Which of 11 crystals that contain oxygen has a minimum direct gap of 2.995 eV, within 0.200 eV? The minimum direct gap is calculated with r2SCAN+D4 in VASP, one candidate at a time. Structural relaxation was done in advance, with PBEsol. Known beforehand for all candidates is the mean atomic mass, given here:

```
candidate	structure	mean atomic mass (u)
MgZn3O4	P3m1	36
Al2O3	C2/m	20
BAsO4	I-4	25
Mg3Al2O6	R3m	20
LiGaO2	R-3m	27
BaAlBO3F2	P-62c	33
SiO2	I4_1/amd	20
La2MgO4	I4/mmm	52
SiO2	P3_221	20
Ag2TeO3	C2/m	65
SiO2	fluorite	20
```

Earlier results for crystals that contain oxygen show that those with a higher mean atomic mass mostly have a smaller minimum direct gap. This guides the choice of candidates. The search starts with SiO2 (I4_1/amd), which gives 7.865 eV. Too high. A crystal with a higher mean atomic mass is chosen, La2MgO4 (52 u), and gives 3.035 eV. This matches 2.995 eV within the tolerance. The search ends here.